**Which of the films that contain beryllium has the wanted electron affinity**

Target: an electron affinity of 3.4 eV, within 0.1 eV. Candidates: 12 films that contain beryllium. Each is calculated in turn with PBEsol, using VASP. Known band gaps of the candidates, from earlier calculations:

| candidate | crystal structure | film | band gap (eV) |
|---|---|---|---|
| Be2Cd3TeS4(100) | I-4m2 | 3.9 Å | 1.30 |
| ZnBe3Se2S2(11-20) | R3m | 7.2 Å | 2.47 |
| BeF2(10-11) | P6_222 | 13.3 Å | 6.08 |
| Be3HgSe2S2(11-20) | R3m | 5.5 Å | 1.49 |
| BeGeAs2(11-20) | P3m1 | 3.8 Å | 1.40 |
| ZnBe3Cd2Te3Se3(10-10) | P31m | 12.2 Å | 1.70 |
| BeTe(110) | zinc blende | 9.9 Å | 1.44 |
| Be2CdHgS4(11-20) | P3m1 | 3.7 Å | 2.43 |
| ZnBe3O4(110) | Amm2 | 3.9 Å | 3.46 |
| Be3Te2O(110) | – | 12 Å, O at the surface | 0.64 |
| BeO(10-10) | wurtzite | 11.7 Å | 5.77 |
| BeSiP2(11-20) | R3m | 7.2 Å | 0.44 |

Guide: among films that contain beryllium, earlier results link a larger band gap with a smaller electron affinity in most cases. The first candidate is BeGeAs2(11-20). Its electron affinity comes out as 4.2 eV. The value exceeds the target, so the choice moves to a larger band gap. ZnBe3O4(110) (3.46 eV) gives 3.1 eV. Linear estimate from the last two results: band gap about 2.90 eV. The nearest remaining candidate, ZnBe3Se2S2(11-20) at 2.47 eV, gives 3.5 eV. This crystal meets the target 3.4 eV, and the search ends.